Which of 9 crystals that contain beryllium has a volume per atom of 27.59 Å³, within 0.70 Å³? We calculate the volume per atom for one candidate at a time, with PBE in VASP 6.6.1.

Each candidate's mean atomic mass is known in advance. It is listed below.

```
candidate          mean atomic mass (u)
Zr2BeS4 (P4/mmm)                   45.7
MgBe2SeS2 (P-6m2)                  30.9
BeSe (P6_3/mmc)                    44.0
K2Be (I4/mmm)                      29.1
K2BePd2 (I4/mmm)                   60.0
BaBe5H10 (Pm)                      12.0
Be3Sb (P-62m)                      37.2
BeS2 (I-42d)                       24.4
BeB12 (Fm-3m)                      10.7
```

Earlier results for crystals that contain beryllium show a pattern. Those with a higher mean atomic mass mostly have a larger volume per atom. We use this to choose the next candidate.

Our first choice is BeS2. The calculated volume per atom is 15.75 Å³.

The value is below the target. Next comes BeSe, whose mean atomic mass is higher at 44.0 u. The result is 22.32 Å³.

A linear estimate through the two most recent results gives a mean atomic mass of about 59.7 u. Of the candidates still available, K2BePd2 lies nearest at 60.0 u, and its result is 27.25 Å³.

This is the crystal we want. It took three runs to find it.